Target: a density of 9.54 g/cm³ for MnCoNiPd (Pmm2), within 0.02 g/cm³. Setting: biaxial strain in the (010) plane. Method: PBEsol in VASP 6.6.1. Calculations are available only at -1, 0, +1 and +2 %.

The search begins at 0 %, with a result of 9.51 g/cm³.

So far the value is too low. The next setting is -1 %, chosen because stretching a crystal usually lowers its density. It gives 9.59 g/cm³.

Results for -1 % and 0 % enclose the target of 9.54 g/cm³. These settings are neighbours, and both miss the tolerance. The best result is 9.51 g/cm³, for 0 %. Interpolating linearly gives an estimate of about -0.4 %.